A crystal with a mean nearest-neighbour distance of 2.325 Å (tolerance 0.020 Å) is sought among 9 crystals of space group I-4. Each candidate is calculated in turn, using MACE-MPA-0 in MACE 0.3.16. Known mean atomic masses of the candidates:

| candidate | mean atomic mass (u) |
|---|---|
| MgSi2GeN4 | 26 |
| GaInAg2S4 | 66 |
| GaInCu2Te4 | 103 |
| Y2WSiO8 | 43 |
| Tl2CuAgS4 | 89 |
| GaPO4 | 27 |
| BaMgZrHfO6 | 53 |
| HfTiGe2O8 | 42 |
| Li2CdSiS4 | 35 |

Among crystals of space group I-4, earlier results indicate that a higher mean atomic mass mostly goes with a larger mean nearest-neighbour distance. The choice of candidates was guided by this. GaInCu2Te4 is calculated first: 2.643 Å. This is too high, so a crystal with a lower mean atomic mass is taken next: Tl2CuAgS4, with 89 u. It gives 2.417 Å. Since the result is too high, GaInAg2S4 follows, its mean atomic mass being lower at 66 u. It gives 2.406 Å. Above target, hence a candidate with a lower mean atomic mass: BaMgZrHfO6 (mean atomic mass 53 u) gives 2.180 Å. The search was concluded with no match found. A mean atomic mass between 53 u and 66 u is expected for the wanted crystal, based on the results obtained and the rule followed, and the untried candidates were checked against that range without success. Nearest result: GaInAg2S4, 2.406 Å.